Tuning the ionisation energy of SnS2 (single layer) by biaxial strain in its plane

The aim is to find the biaxial strain in its plane at which the ionisation energy of SnS2 (single layer) reaches 7.027 eV, within 0.010 eV. This is determined with PBE calculations in CP2K. Runs are available at 0, +0.75, +1.5 and +3 % and at no intermediate or further settings.

At 0 %, the first calculation gives 6.999 eV. With the first run at the edge of the range giving too low a value, the search could only move in one direction. +0.75 % was therefore used next and gave 7.048 eV. The results for the neighbouring settings 0 % and +0.75 % enclose 7.027 eV, but both miss it by more than the tolerance. The search therefore finds no suitable setting. The closest value is 7.048 eV for +0.75 %, and a straight line between the two results gives about +0.43 %.